**Search among crystals of space group I4/mmm for a target c-axis phonon-limited resistivity at 300 K**

Which of 8 crystals of space group I4/mmm has a c-axis phonon-limited resistivity at 300 K of 21.06 μΩ cm, within 0.50 μΩ cm? Candidates are calculated one by one, using r2SCAN in the unnamed code. The Drude plasma energy of each candidate is known from earlier calculations and is listed below.

| candidate | Drude plasma energy (eV) |
|---|---|
| Al4CuW | 4.524 |
| In | 10.640 |
| NbNi2Si2 | 3.641 |
| ZrNi2Si2 | 5.357 |
| HfNi2Si2 | 5.502 |
| TaNi2Si2 | 4.056 |
| Al4CuMo | 4.383 |
| InAu2 | 8.437 |

For crystals of space group I4/mmm, previous results indicate that the c-axis phonon-limited resistivity at 300 K is mostly lower where the Drude plasma energy is higher. The choice of the next candidate follows this trend.

The first calculation, for Al4CuMo, yields 10.24 μΩ cm.

This is below the target, so a crystal with a lower Drude plasma energy was chosen next: NbNi2Si2, whose Drude plasma energy is 3.641 eV. It gives 20.84 μΩ cm.

This is the crystal sought, and the search ends after two runs.